Among 10 crystals of space group P-3m1, which has a longitudinal speed of sound of 3.50 km/s, within 0.20 km/s? We calculate the longitudinal speed of sound for one candidate after another with r2SCAN in VASP 6.6.1. The mean nearest-neighbour distance of each candidate is known from earlier calculations and is listed below.

```
candidate,mean nearest-neighbour distance (Å)
BaMg2Bi2,3.08
Ge3SeS2,2.72
CaMg2As2,2.73
Nb4W5,2.75
CaMg2Bi2,3.00
YSc2N3,2.31
CaMg2Sb2,2.93
Sc2AlN3,2.16
AlIn2N3,2.20
KTlBr2,3.31
```

Among crystals of space group P-3m1, a larger mean nearest-neighbour distance mostly goes with a lower longitudinal speed of sound, according to earlier results. The search uses this rule.

1. The first candidate is YSc2N3. Its longitudinal speed of sound comes out as 8.93 km/s.
2. This result is too high. A crystal with a larger mean nearest-neighbour distance is tried next. That is BaMg2Bi2, with a mean nearest-neighbour distance of 3.08 Å. It gives 3.41 km/s.

The condition is satisfied, and the search is complete after two runs.